The target is a longitudinal speed of sound of 3.301 km/s with a tolerance of 0.200 km/s, among 11 crystals of space group Imm2. Calculations use r2SCAN in VASP 6.6.1, one candidate at a time. From earlier calculations, the candidates have the following mean nearest-neighbour distances:

| candidate | mean nearest-neighbour distance (Å) |
|---|---|
| Al3AsP2 | 2.38 |
| TaNbP2 | 2.53 |
| CdHg4S5 | 2.56 |
| Al2InP3 | 2.39 |
| Ga2InAs2P | 2.42 |
| Si3C | 1.93 |
| CdHg4Te5 | 2.84 |
| CdHg4Se5 | 2.67 |
| AlB2Sb3 | 2.35 |
| AlB2As3 | 2.14 |
| TaNbBi2 | 2.87 |

The choice follows a trend from earlier results for crystals of space group Imm2: where the mean nearest-neighbour distance is larger, the longitudinal speed of sound is mostly lower.

AlB2Sb3 is calculated first and gives 5.507 km/s. Since the value exceeds the target, we pick CdHg4Se5, with a larger mean nearest-neighbour distance of 2.67 Å. Its result is 3.059 km/s. The last two results, joined by a straight line, point to a mean nearest-neighbour distance of roughly 2.64 Å. Among those left, CdHg4S5 is closest at 2.56 Å, and its result is 3.394 km/s. With this result, the crystal fits the target of 3.301 km/s, and no further candidates are needed. The search took three runs.